### Lattice parameter a of AlGa3Sb4 (Amm2) as a function of share of Sb replaced by As

For AlGa3Sb4 (Amm2), the lattice parameter a is to be brought to 4.139 Å within 0.020 Å by choosing the share of Sb replaced by As. Runs use MACE-MPA-0 in MACE. Calculations are limited to 0, 25, 50, 75 and 100 %.

A first run is made at 0 %. It gives 4.390 Å.
The first run used the setting at one end of the range, and its value was too high. Only settings on one side remain, so 25 % is next. It gives 4.316 Å.
The last two runs, joined by a straight line, point to about 85 %. The run is made at 75 %, the nearest setting, and gives 4.136 Å.
That is within the tolerance, so the search ends here.